Controlling the lattice parameter a of FeNi3 (Cu3Au type) through the share of Ni replaced by Pt

The question is at which share of Ni replaced by Pt the lattice parameter a of FeNi3 (Cu3Au type) reaches 3.5234 Å, within 0.0200 Å. Calculations with PET-OMat-S in UPET provide the answer. Calculations are available only at 0, 33.3, 83.3 and 100 %, so the search is confined to these settings.

The search begins at 100 %, where the value is 3.9066 Å. With the first run placed at one end of the range of settings and its result too high, the remaining candidates all lay on one side, and the following run, at 33.3 %, gave 3.6749 Å.

Continuing in the same direction, the calculation at 0 % gives 3.5311 Å. This lies within the tolerance, and the search ended there.